### Pressure as a control on the band gap of CsAu (CsCl type)

The aim here is to find the pressure at which CsAu (CsCl type) attains a band gap of 1.848 eV, to within 0.020 eV. The band gap is computed with B3LYP in PySCF. Before these calculations, the crystal structures had been relaxed with r2SCAN. It should be kept in mind that the calculations were restricted to 0, 2, 4, 6 and 8 GPa.

The search opens with a run at 8 GPa, which gives 1.365 eV. With the extreme setting already giving too low a value, the search can only proceed in one direction. The next run therefore uses 4 GPa, and the value it gives is 1.533 eV.

That moved toward the target without reaching it. Continuing in the same direction to 2 GPa gives 1.655 eV. A linear estimate from the last two results places the target near −1.2 GPa. We therefore run at 0 GPa, the closest available setting, and obtain 1.835 eV. That result is close enough to the target, so no further runs are needed. In total the search took four runs.